### Locating a target value of volume per atom among crystals of space group P-43m

This section describes a search among 11 crystals of space group P-43m for a volume per atom of 16.862 Å³ (tolerance 0.800 Å³). Candidates were calculated sequentially with SevenNet-0 in SevenNet. For all candidates, the mean atomic mass is available beforehand, as listed below.

| candidate | mean atomic mass (u) |
|---|---|
| In7Au4Pd | 141.5 |
| ZnCd3Te4 | 114.1 |
| SiGe7 | 67.1 |
| Ga4PN3 | 44.0 |
| Be4S3O | 18.5 |
| BaNa3LuSe4 | 77.5 |
| Be4Te3O | 54.4 |
| Be4Se3O | 36.1 |
| Ga3InAs4 | 78.0 |
| Hf4Ni4Si3Pb | 103.3 |
| Li2Zn3Te4 | 80.0 |

Among crystals of space group P-43m, a higher mean atomic mass has in earlier results mostly gone with a larger volume per atom. The selection of candidates was guided accordingly.

For BaNa3LuSe4, taken first, the result is 34.641 Å³. The value lies above the target. The next candidate, Be4S3O, has a lower mean atomic mass of 18.5 u and yields 12.155 Å³. From the last two results, a linear estimate gives a mean atomic mass of approximately 30.9 u. Among the candidates not yet calculated, Be4Se3O (36.1 u) is nearest, and its value is 14.270 Å³. Joining the last two points by a straight line suggests a mean atomic mass of roughly 57.7 u. We therefore calculated Be4Te3O (54.4 u), the closest of those left, obtaining 17.491 Å³. This is the crystal sought, identified after four runs.